Which of 12 crystals that contain lead has a minimum direct gap of 1.067 eV, within 0.080 eV? To answer this, candidates are calculated one after another with WC in ABINIT. The crystal structures had been relaxed with r2SCAN before these calculations. The mean atomic mass is already known for each candidate and is listed in the table below.

| candidate | mean atomic mass (u) |
|---|---|
| PbTiO3 (P4mm) | 61 |
| CdPbTeSe (P3m1) | 132 |
| HgPbSe2 (P3m1) | 141 |
| HfPbO3 (cubic perovskite) | 87 |
| KPbBr3 (cubic perovskite) | 97 |
| HfTi2Pb3O9 (Pm) | 69 |
| MgWPb2O6 (Fm-3m) | 72 |
| ZrTi2Pb3O9 (Pm) | 64 |
| HgPbS2 (P3m1) | 118 |
| HgPbTe2 (P3m1) | 166 |
| Na4PbO3 (Cc) | 43 |
| PbTiO3 (cubic perovskite) | 61 |

Among crystals that contain lead, a higher mean atomic mass has mostly come with a smaller minimum direct gap in earlier results. The search used this to decide which candidate to try.

We start with PbTiO3 (cubic perovskite), which gives a minimum direct gap of 1.631 eV.

Too high, so a crystal with a higher mean atomic mass is tried: HfPbO3, at 87 u, which gives 2.392 eV.

The result for HfPbO3 moved away from the target, against the rule of thumb, so the mean atomic mass is not all that counts. The search continues. Since the value is too high, the next candidate is CdPbTeSe, with a higher mean atomic mass of 132 u. Its result is 1.050 eV.

CdPbTeSe reaches the target with 1.050 eV, and the search stops after three runs.